## Lattice parameter c of Ca2GeSnF8 (P4mm) as a function of pressure

The workflow varies the pressure for Ca2GeSnF8 (P4mm). It stops when the calculated lattice parameter c is within 0.0200 Å of 9.1928 Å. All runs use rVV10 in Quantum ESPRESSO. The available settings are limited to 0, 1, 2, 3 and 4 GPa.

At 1 GPa, the first run gives 9.5235 Å. The current value is too high. It is known that pressure usually shortens the lattice parameters. The search therefore moves to 2 GPa, which gives 9.3917 Å. The value approached the target but did not reach it. The setting is moved further, to 3 GPa. There the value is 9.2876 Å. The linear estimate through the two latest points is 3.9 GPa. Rounded to an available setting, this is 4 GPa. The calculation there gives 9.2001 Å. This value lies within the tolerance. The search is complete after four runs.